Among 13 crystals that contain hafnium, we look for a volume per atom of 14.65 Å³, allowing a tolerance of 0.50 Å³. The volume per atom is computed with WC in Quantum ESPRESSO 7.5, one candidate at a time.

For all candidates, the mean atomic mass is known in advance, as given in the following table.

```
candidate     structure  mean atomic mass (u)
HfCo2Si2         I4/mmm                    71
Ba2ZrHfO6         Fm-3m                    64
HfO2             rutile                    70
Y3HfN4             Cmmm                    63
HfZn2       cubic Laves                   103
HfSiO4         I4_1/amd                    45
BaSrHfTiO6        F-43m                    55
HfSiC2           P6_3mc                    58
ZrHf            WC type                   135
ZrHfN2            P-6m2                    74
HfGeO4           P4/mmm                    53
HfCr2          P6_3/mmc                    94
SrHfSb2Te2         P4mm                   127
```

Earlier results for crystals that contain hafnium show that those with a higher mean atomic mass mostly have a larger volume per atom. This tendency guides the choice among the candidates. A first calculation for ZrHfN2 yields 11.65 Å³. Because this is too low, the search moves to HfCr2, a crystal with a higher mean atomic mass of 94 u. Its result is 14.40 Å³. The search thus ends with this crystal, which meets the target within the tolerance.